For Si3Ge3SnC (Amm2), what strain along [010] under uniaxial stress gives a uniaxial stress of 1.42 GPa within 0.20 GPa? Calculations with PBE, done in CP2K, will tell us. The available settings are -2, -1, +1 and +2 %. Any answer therefore has to be one of these values.

The first run, at −1 %, gives −0.86 GPa. The result so far is too low. Since more stretching needs more tensile stress, the next setting should lie on the side that corrects this, so we ran +1 %, which gave 0.82 GPa.

The last two runs define a straight line, and it meets the target at about +1.7 %. Since +2 % is the nearest setting we can use, we run there and find 1.54 GPa. That is close enough to the target of 1.42 GPa, and no further runs were needed. In total the search took three runs.